The question is simple: for which pressure does the volume per atom of CuAg2Sn (Pmn2_1) come to 16.04 Å³, within a margin of 0.10 Å³? Calculations with PBEsol in GPAW supply the answer. Any answer has to come from a short list, since runs are available at 0, 5, 10, 15 and 20 GPa and nowhere in between.

The opening run is made at 0 GPa and returns 16.78 Å³. So far the value is too high. Since pressure lowers the volume per atom, the next setting to try is 10 GPa, which gives 15.57 Å³. If the last two results are joined by a straight line, the target lies at about 6.1 GPa. The nearest setting available, 5 GPa, gives 16.10 Å³. The run at 5 GPa, with 16.10 Å³, meets the target, so we can stop after three runs.

The table that follows brings together every run mentioned so far, in the order in which it was made.

| pressure (GPa) | volume per atom (Å³) |
|---|---|
| 0 | 16.78 |
| 10 | 15.57 |
| 5 | 16.10 |